Selection of crystals of space group Pnnm by volume per atom

Among 12 crystals of space group Pnnm, one with a volume per atom of 17.878 Å³, within 0.500 Å³, was sought. Each candidate was calculated in turn with PET-MAD-S 1.6 in UPET. The table below gives the known mean atomic mass of each candidate.

```json
[
  {"candidate": "RuP2", "mean atomic mass (u)": 54.3},
  {"candidate": "TiMoN2", "mean atomic mass (u)": 43.0},
  {"candidate": "OsP2", "mean atomic mass (u)": 84.1},
  {"candidate": "Cs2O", "mean atomic mass (u)": 93.9},
  {"candidate": "Mg3Al2S6", "mean atomic mass (u)": 29.0},
  {"candidate": "OsSb2", "mean atomic mass (u)": 144.6},
  {"candidate": "CdCl2", "mean atomic mass (u)": 61.1},
  {"candidate": "RuSb2", "mean atomic mass (u)": 114.9},
  {"candidate": "Bi2SO2", "mean atomic mass (u)": 96.4},
  {"candidate": "NiAs2", "mean atomic mass (u)": 69.5},
  {"candidate": "FeS2", "mean atomic mass (u)": 40.0},
  {"candidate": "CuAuSn2", "mean atomic mass (u)": 124.5}
]
```

In earlier results for crystals of space group Pnnm, those with a higher mean atomic mass mostly also had a larger volume per atom, and this trend guided the search.

The first candidate was OsP2, with a volume per atom of 14.705 Å³.

This was too low, so a crystal with a higher mean atomic mass came next: Bi2SO2, with a mean atomic mass of 96.4 u. It gave 17.918 Å³.

This crystal met the target of 17.878 Å³ and was therefore the one sought.